### Finding the biaxial strain in the (001) plane that sets the volume per atom of Al4Te3Se3 (P2/m)

The question is at which biaxial strain in the (001) plane the volume per atom of Al4Te3Se3 (P2/m) reaches 23.4 Å³, within 0.1 Å³. Calculations with PBE+D3(BJ) in VASP answer it. Runs are available only at -1.5, -0.75, 0, +0.75 and +1.5 %.

The search starts at 0 %. The result is 23.8 Å³. The last result was too high. The next setting was chosen on the side indicated by a known effect. That effect is that stretching a crystal usually gives it more volume. With -0.75 %, the value is 23.6 Å³.

A straight line through the last two results meets the target near -1.50 %. The run at -1.5 % gives 23.4 Å³. No further runs are needed. The tolerance is met.